Selection of crystals that contain titanium by band gap

Among 12 crystals that contain titanium, one is sought whose band gap equals 4.009 eV, to within 0.100 eV. Candidates are calculated one after another with r2SCAN, using Quantum ESPRESSO. Structural relaxation preceded these calculations and was performed with PBEsol.

For all candidates, the mean atomic mass is available beforehand and appears in the table that follows.

```
candidate,mean atomic mass (u)
Sc2TiRu3 (P-3m1),73.50
TiTa2V5C4 (P3m1),59.38
TiO2 (P3_221),26.62
Ba3TiO5 (I4/mcm),59.98
HfTiO4 (P2_1),48.39
HfTiWN3 (P3m1),75.37
Sr2ZrTiO6 (Amm2),41.03
HfTiO4 (P2_12_12),48.39
Ba2ZrTiO6 (P4/mmm),50.97
La2Ti2O7 (Cmc2_1),44.14
ZrTiW2Si4 (Pm),77.39
HfTiNb2Si8 (Amm2),53.07
```

For crystals that contain titanium, the band gap has been found in most cases to decrease as the mean atomic mass increases, which informs the selection of the next candidate.

Starting with ZrTiW2Si4, the calculated band gap amounts to 0.000 eV. As the result is too low, Sr2ZrTiO6 is chosen next, its mean atomic mass of 41.03 u being lower. It produces 3.321 eV. Since the value falls short of the target, the search turns to a crystal with a lower mean atomic mass, namely TiO2 (26.62 u). The result is 4.040 eV. This crystal is therefore the one sought, and the search concludes.